Using PBE in CP2K 2026.2, we searched for the biaxial strain in the (11-20) plane at which W3Mo (R-3m) has a mean nearest-neighbour distance of 2.733 Å, within 0.001 Å. Only 0, +1.2, +2.4 and +3.6 % are available as settings for the runs.

The run at 0 % gives 2.745 Å. The result of the first run was too high. That run used a setting at the end of the range, so only one side was left to search. With +2.4 %, the value was 2.732 Å. This meets the target within the tolerance. The search required two runs.